The target is a net spin moment per atom of 0.403 μB, within 0.030 μB, among 14 crystals that contain lead. The net spin moment per atom is obtained for one candidate at a time from PBEsol calculations in VASP. Values of the volume per atom, known from earlier calculations, are tabulated below for all candidates.

```
candidate   structure  volume per atom (Å³)
CdFeIrPb         P4mm                17.156
ZrRuPb2O6       Fm-3m                13.069
CoPb3S4          Cmmm                22.046
Cu2SiPbO6          R3                10.322
Y2MnCoPb2       P-4m2                22.167
HfTi2PbO6      P4/mmm                11.519
CdFePb2O4        Pmmm                14.898
TaMnSi2Pb2       C2/m                19.218
ZrTi2PbO6       I-42m                11.431
CoCuRePb        F-43m                14.608
MnPb2TeSe2       P3m1                26.559
TiFe2PbO6          R3                11.189
FePb2          rutile                23.616
CdFePtPb         P4mm                17.827
```

For crystals that contain lead, earlier results indicate that the net spin moment per atom is mostly larger where the volume per atom is larger. The choice of the next candidate follows this. Starting with CdFePtPb, the calculation gives a net spin moment per atom of 0.668 μB. The result lies above the target. Moving to a smaller volume per atom, the next candidate is ZrRuPb2O6, at 13.069 Å³, and it gives 0.200 μB. A straight line through the last two results puts the target at a volume per atom of about 15.133 Å³. Of those left, CdFePb2O4 comes nearest (14.898 Å³), and it gives 0.388 μB. This crystal is therefore the one sought, and the search ends.